Our question concerns BaSrZrTiO6 (Pmm2): for which strain along [001] under uniaxial stress is its minimum direct gap equal to 2.31 eV, within a tolerance of 0.01 eV? We answer it by calculation, using GPAW 26.7.0 with PBEsol. The available settings are limited to -2.4, -1.6, -0.8 and 0 %, and the answer must be sought among these.

At 0 %, the calculated value is 2.43 eV. Since the first run sat at the edge of the available settings and its value was too high, the remaining settings all lie on one side. Of these, -1.6 % is tried next and gives 2.35 eV. If we draw a straight line through the last two runs, it meets the target at roughly -2.40 %. We therefore take the nearest available setting, -2.4 %, and obtain 2.31 eV. This is within the tolerance of the target, so the search ends here after three runs.